This search concerns Al4Ga4AsP7 (P3m1). We want the strain along [0001] under uniaxial stress at which its minimum direct gap is 1.29 eV, within 0.01 eV. All runs use PBE+D3(BJ) in SIESTA. The crystal structures were relaxed beforehand with another method, PBEsol. Pick the setting from this list: -1, -0.5, 0, +0.5 and +1 %. Other values cannot be run.

The search starts at 0 %, with a result of 1.32 eV.

Too high. With only one run, the direction is unknown. So we try -0.5 % next and get 1.29 eV.

The result is within the tolerance. The search is done.